On the biaxial strain in the (11-20) plane at which GdS (rock salt) attains a set density

Target: a density of 7.25 g/cm³ for GdS (rock salt), within 0.02 g/cm³, reached by adjusting the biaxial strain in the (11-20) plane. Each run is a SevenNet-0 calculation in SevenNet. Calculations are possible at -3, -1.5, 0, +1.5 and +3 % and at no other setting.

A first run at 0 % gives 7.14 g/cm³. So far the result is too low. It is known that stretching a crystal usually lowers its density. The next setting was therefore −3 %, which gave 7.34 g/cm³. The last two runs, joined by a straight line, point to about −1.7 %. At −1.5 %, the nearest available, 7.24 g/cm³ is obtained. The target of 7.25 g/cm³ is met within the tolerance. The search is complete after three runs.

For reference, the runs are tabulated below in the order in which they were made.

<table>
<tr><th>strain (%)</th><th>density (g/cm³)</th></tr>
<tr><td>0</td><td>7.14</td></tr>
<tr><td>−3</td><td>7.34</td></tr>
<tr><td>−1.5</td><td>7.24</td></tr>
</table>